Here I determine the biaxial strain in the (0001) plane at which Al3B3SbP2N3 (P31m) reaches a volume per atom of 12.31 Å³, within 0.02 Å³, by calculation with PBEsol in GPAW. The settings available to me are -0.75, 0, +0.75 and +1.5 %, and nothing in between.

I start at −0.75 %, which gives 12.15 Å³. So far the value is too low. From physics, stretching a crystal usually gives it more volume. I therefore continue with 0 %, and the result is 12.31 Å³. With this I have met the target of 12.31 Å³ after two runs.